**A target elastic constant C44 among crystals of three elements**

Here are 8 crystals of three elements. We want one whose elastic constant C44 comes to 122 GPa, within 2 GPa. Candidates are calculated one after another with revPBE in the unnamed code. Previous work has computed the mean nearest-neighbour distance for each candidate. The table collects these values.

| candidate | mean nearest-neighbour distance (Å) |
|---|---|
| AlBiO3 (cubic perovskite) | 2.0659 |
| BaBe3O4 (P-62c) | 1.7508 |
| ScAlO3 (cubic perovskite) | 1.9854 |
| NbCrC2 (P4/mmm) | 2.1705 |
| TaCrC2 (P4/mmm) | 2.1761 |
| AlSbO3 (cubic perovskite) | 2.0467 |
| AlRuO3 (cubic perovskite) | 2.0205 |
| CrMoC2 (P4/mmm) | 2.1243 |

Past calculations on crystals of three elements point to a trend. A larger mean nearest-neighbour distance mostly comes with a higher elastic constant C44. This guides the choice of candidates. We start with AlBiO3. The calculation gives 130 GPa. This is above the target. A candidate with a smaller mean nearest-neighbour distance should help, and AlRuO3 has one, at 2.0205 Å. Its result is 84 GPa. By a linear estimate, the target sits at a mean nearest-neighbour distance of about 2.0580 Å. The best match left is AlSbO3, whose mean nearest-neighbour distance is 2.0467 Å. The calculation gives 121 GPa. The result falls within the tolerance. This is the crystal the search set out to find.